**Which of the films with (110) faces comes closest to a target work function**

Among 15 films with (110) faces, which one reaches a work function of 4.322 eV, within 0.100 eV? Candidates are calculated one by one with PBEsol in VASP 6.6.1.

For each candidate, the mean nearest-neighbour distance is available from earlier calculations:

```
candidate      crystal structure                     film  mean nearest-neighbour distance (Å)
GaBi(110)            zinc blende                    6.7 Å                                2.737
Cs(110)                      fcc                   10.7 Å                                5.276
Ni2Mo(110)                  Immm                   10.5 Å                                2.512
CePt(110)                   Cmcm                    3.6 Å                                2.709
SnP(110)                    I4mm                   13.5 Å                                2.617
Ca(110)                      fcc                    5.8 Å                                3.730
TiIrSi2(110)              Pmc2_1                    8.9 Å                                2.396
TaVWSi6(110)                I4mm                    4.5 Å                                2.495
NiSi2(110)              fluorite                    3.8 Å                                2.291
FeCo(110)                   Cmme                    9.1 Å                                2.350
ZrHf3Al4(110)                  –  12 Å, Zr at the surface                                2.722
VIr(110)                  P4/mmm                   11.5 Å                                2.598
TiAlNiRu(110)               P4mm                    4.3 Å                                2.441
Al4Ni(110)                  I4/m                   13.0 Å                                2.492
CoNiSe4(110)                P2/m                   11.6 Å                                2.339
```

Earlier results for films with (110) faces show that those with a larger mean nearest-neighbour distance mostly have a smaller work function, which helps guide the choice.

First up is Cs(110), which gives 1.958 eV.

That is too low, so a crystal with a smaller mean nearest-neighbour distance comes next: Ca(110), whose mean nearest-neighbour distance is 3.730 Å. It gives 2.848 eV.

Too low. Moving to a smaller mean nearest-neighbour distance, the next candidate is SnP(110) at 2.617 Å, giving 4.300 eV.

With that, the search is over, since this crystal meets the target within tolerance.